Our goal is a density of 13.90 g/cm³, within 0.30 g/cm³, among 9 crystals of the CsCl type that contain copper. We run PBEsol in VASP on one candidate at a time.

For every candidate, the mean atomic mass is known beforehand and listed here.

| candidate | mean atomic mass (u) |
|---|---|
| CuPt | 129.31 |
| CuPd | 84.98 |
| CuRh | 83.23 |
| LaCu | 101.23 |
| HfCu | 121.02 |
| TaCu | 122.25 |
| CuAg | 85.71 |
| ZnCu | 64.46 |
| CuSi | 45.82 |

We can use a trend from earlier results here. For crystals of the CsCl type that contain copper, those with a higher mean atomic mass mostly also have a higher density. We start with ZnCu, which gives 8.65 g/cm³. We are below the target. The next crystal, LaCu, has a higher mean atomic mass (101.23 u) and gives 7.27 g/cm³. The result for LaCu breaks the rule of thumb, a reminder that the mean atomic mass is not the only factor. The search continues. To bring the result up, we choose CuPt, whose mean atomic mass of 129.31 u is higher. Its result is 16.30 g/cm³. Drawing a straight line through the last two points, we expect the target near a mean atomic mass of 121.85 u. We pick TaCu (122.25 u), the nearest remaining, and get 13.86 g/cm³. Its value is close enough to 13.90 g/cm³, which makes it the crystal we wanted. The search took four runs.